### Locating the biaxial strain in the (010) plane that gives AlGa4P5 (Imm2) a chosen minimum direct gap

The aim is to find the biaxial strain in the (010) plane at which the minimum direct gap of AlGa4P5 (Imm2) reaches 1.520 eV, to within 0.010 eV. Calculations with PBE in CP2K 2026.2 are used for this. The available settings are limited to -1.5, -1, -0.5 and 0 %.

The search starts at -1 %, which gives 1.625 eV. This lies above the target, and one point gives no direction. A second run at -1.5 % returns 1.526 eV. That meets the target of 1.520 eV within the tolerance, and the search stops after two runs.